Calculations with PBE in VASP are performed on one candidate at a time to find which of 14 crystals of space group C2 has a mean nearest-neighbour distance of 1.9384 Å, within 0.0300 Å. Known values of the mean atomic mass for the candidates are collected in the following table.

\begin{tabular}{lr}
\hline
candidate & mean atomic mass (u) \\
\hline
Si3Sn & 51 \\
Zr6SiGeO16 & 38 \\
WC3O8 & 29 \\
HfCoNiSi2 & 70 \\
Si3C & 24 \\
Hf2Nb4B4C & 71 \\
Ta3Si5Ge & 84 \\
YSc2AlGaInN6 & 40 \\
ScTaGe3Pb & 108 \\
Ga4As3F3 & 56 \\
Mg3HgGe2Se8 & 75 \\
TaNbSb2 & 129 \\
Al2B3Sb5 & 70 \\
Ga4P3F3 & 43 \\
\hline
\end{tabular}

For crystals of space group C2, it is known from earlier results that the mean nearest-neighbour distance is mostly larger where the mean atomic mass is higher. This relation served as a guide in the search.

The first crystal examined is Mg3HgGe2Se8, and its mean nearest-neighbour distance is 2.4734 Å.

To lower the result, a crystal with a lower mean atomic mass is selected: WC3O8 (29 u). Its calculation yields 1.4427 Å.

A linear estimate from the two most recent results suggests a mean atomic mass of roughly 51 u. The closest candidate left is Si3Sn, at 51 u, which yields 2.4304 Å.

The last two results, joined by a straight line, indicate a mean atomic mass of approximately 40 u. The candidate closest to this, YSc2AlGaInN6 (40 u), gives 2.1632 Å.

The result lies above the target. Accordingly, Zr6SiGeO16, whose mean atomic mass of 38 u is lower, is calculated next and gives 1.9262 Å.

This crystal is therefore the one that was sought, and the search was concluded after five runs.